I ran PBEsol in VASP 6.6.1 to find the biaxial strain in the (0001) plane at which VN (NiAs type) reaches a density of 6.39 g/cm³. The tolerance was 0.01 g/cm³. At the moment the only settings I can compute are -1, -0.5, 0, +0.5 and +1 %.

I started at +0.5 %. That gives 6.44 g/cm³.

The current value is too high. The relevant fact here is that stretching a crystal usually lowers its density. Following it, the next setting is +1 %. That run gives 6.39 g/cm³. This is close enough to 6.39 g/cm³. The search ends after two runs.